At which biaxial strain in the (001) plane does the band gap of Mg2P2O7 (C2/m) reach 5.585 eV, within 0.020 eV? I answer this question with calculations using PBEsol in VASP 6.6.1. Calculations are available only at the following settings: -1.6, -0.8, 0, +0.8 and +1.6 %.

A first calculation at 0 % yields 5.433 eV. Being below the target, this result calls for a second run to establish the direction. At +0.8 % I obtain 5.339 eV. From the last two runs, a linear estimate puts the target at roughly -1.29 %. At -1.6 %, the nearest available setting, the result is 5.618 eV. Since the target is bracketed by the runs at -1.6 % and 0 %, the next run was at -0.8 %, between the two. The result is 5.526 eV. Since the results for -1.6 % and -0.8 % enclose the target of 5.585 eV and no setting lies between these two, the search cannot go further, although neither result is within the tolerance. A linear estimate puts the target at about -1.31 %. The best available setting is -1.6 %, with 5.618 eV.